# Identification of a crystal of prescribed formation energy among crystals of four elements

Among 13 crystals of four elements, the one with a formation energy of -3.2190 eV/atom, within 0.1000 eV/atom, was sought. The formation energy was calculated for one candidate at a time with r2SCAN+rVV10 in the unnamed plane-wave code. Values of the volume per atom, obtained in earlier calculations, are available for all candidates and are listed below.

```
candidate    structure  volume per atom (Å³)
Cr2SiGeSe6          R3                  22.3
Ca2ZrTiO6         I4/m                  12.1
ZrRuSi2Ge2          C2                  15.2
Sr2HfGeO6        Fm-3m                  12.2
NiPdSiGe        P2_1/m                  14.0
MgHf2ZnO6           R3                  11.4
Ni4AgSn2Sb      I4/mmm                  16.9
Pt2Mo2Te7Se         Pm                  25.8
NiCuAgSn          Pmmm                  14.7
Ba2TaBiO6          R-3                  15.6
HfSn3Se2S6        C2/m                  23.9
ZrTiPb2O6         I4/m                  13.0
MgGe3Sn2O6        Pmm2                  15.3
```

For crystals of four elements, earlier results indicate that the formation energy is mostly higher where the volume per atom is larger. This was taken into account when the candidates were chosen. A value of 0.0532 eV/atom was obtained for the first candidate, NiCuAgSn. Too high a result led to the choice of a crystal with a smaller volume per atom, namely MgHf2ZnO6 (11.4 Å³), which yielded -3.1681 eV/atom. This crystal is thus the one that was looked for, and no further candidates were calculated.